## Finding the biaxial strain in the (0001) plane that gives Nb5N6 (P6_3/mcm) a target in-plane stress

The question is which biaxial strain in the (0001) plane brings the in-plane stress of Nb5N6 (P6_3/mcm) to 15.60 GPa within 2.00 GPa. I calculate this with r2SCAN in VASP. I could only run the calculations at -3, -1.5, +1.5 and +3 %.

At +1.5 %, the first result is 8.49 GPa. Because more stretching needs more tensile stress and the current value is too low, the next setting to try is +3 %. It gives 15.94 GPa. That is close enough to the target of 15.60 GPa, and the search ends here.